Among 12 crystals of space group P-6m2 that contain ruthenium, we want one whose volume per atom is 13.958 Å³, within 0.200 Å³. The volume per atom comes from r2SCAN calculations in the unnamed code, one crystal at a time. Below is the mean atomic mass of each candidate. These values are already known.

<table>
<tr><th>candidate</th><th>mean atomic mass (u)</th></tr>
<tr><td>PtRu3</td><td>125</td></tr>
<tr><td>CuRu3</td><td>92</td></tr>
<tr><td>NiRu3</td><td>90</td></tr>
<tr><td>Ru9Mo</td><td>101</td></tr>
<tr><td>IrRu5</td><td>116</td></tr>
<tr><td>VRuN2</td><td>45</td></tr>
<tr><td>ZrNb2RuN4</td><td>54</td></tr>
<tr><td>Ir3Ru3W2</td><td>156</td></tr>
<tr><td>AlRuWC</td><td>81</td></tr>
<tr><td>RhRu5</td><td>101</td></tr>
<tr><td>NbRuGe</td><td>89</td></tr>
<tr><td>Ru2Mo3N5</td><td>56</td></tr>
</table>

Among crystals of space group P-6m2 that contain ruthenium, the volume per atom is mostly larger where the mean atomic mass is higher. This is known from earlier results. We choose candidates with it in mind.

First we calculate Ru2Mo3N5. Its volume per atom is 10.251 Å³. This falls short. We try PtRu3, with a higher mean atomic mass of 125 u. It gives 13.966 Å³. This matches the target of 13.958 Å³. The search ends here.